There are 10 films with (100) faces to choose from. We want an ionisation energy of 5.3 eV, with a tolerance of 0.1 eV. CP2K computes one candidate at a time with rev-vdW-DF2. A separate relaxation with PBEsol gave the crystal structures. Each candidate's band gap was calculated before. The values are listed here.

<table>
<tr><th>candidate</th><th>crystal structure</th><th>film</th><th>band gap (eV)</th></tr>
<tr><td>In5As4P(100)</td><td>I-4</td><td>19.1 Å</td><td>0.553</td></tr>
<tr><td>PbBrF(100)</td><td>P4/nmm</td><td>4.1 Å</td><td>3.438</td></tr>
<tr><td>CsCSN(100)</td><td>Pnma</td><td>7.9 Å</td><td>3.724</td></tr>
<tr><td>Cd5TeSe2S2(100)</td><td>Imm2</td><td>6.4 Å</td><td>1.576</td></tr>
<tr><td>MgScSe2I(100)</td><td>I-4m2</td><td>8.5 Å</td><td>0.747</td></tr>
<tr><td>SrTiO3(100)</td><td>I4/mcm</td><td>8.2 Å</td><td>2.446</td></tr>
<tr><td>GaInS2(100)</td><td>Pmn2_1</td><td>5.7 Å</td><td>0.826</td></tr>
<tr><td>ZrHfO4(100)</td><td>Pmmn</td><td>3.6 Å</td><td>3.637</td></tr>
<tr><td>Cu2GeTe3(100)</td><td>Imm2</td><td>4.3 Å</td><td>0.474</td></tr>
<tr><td>SiGe(100)</td><td>Iba2</td><td>6.8 Å, H-capped</td><td>0.605</td></tr>
</table>

Among films with (100) faces, a larger band gap mostly goes with a higher ionisation energy. Earlier results show this. We use it to pick the next candidate.

We start with In5As4P(100). The result is 4.5 eV. The value is too low. We choose Cd5TeSe2S2(100), whose band gap is larger, at 1.576 eV. It returns 5.7 eV. Too high. The next candidate needs a smaller band gap. We take GaInS2(100), at 0.826 eV. The result is 5.6 eV. The result lies above the target. So we move to a smaller band gap. SiGe(100), with 0.605 eV, gives 4.4 eV. The last two results define a straight line. It reaches the target at a band gap of roughly 0.771 eV. The nearest candidate left is MgScSe2I(100), at 0.747 eV, which gives 5.3 eV. This crystal fits. The search is complete after five runs.